Finding the strain along [010] under uniaxial stress that gives Mg3Zn2S5 (Immm) a chosen minimum direct gap

For Mg3Zn2S5 (Immm), the question is which strain along [010] under uniaxial stress brings the minimum direct gap to 1.275 eV within 0.008 eV. Calculations with PBEsol in Quantum ESPRESSO were used to find out. Because the available runs cover just -3, -2, -1 and 0 %, the question can only be answered to the resolution of these settings.

The first run, at -3 %, gives 1.123 eV.
The first run used the setting at one end of the available range, and the value it gave was too low. This meant that only the settings on one side of it were left to try, so the next run used -2 %, which gave 1.173 eV.
A linear estimate from the last two runs puts the target at roughly 0.0 %, so the next run was at 0 %, the closest setting available. It gives 1.278 eV.
This is close enough to 1.275 eV to meet the tolerance, and so the search ended.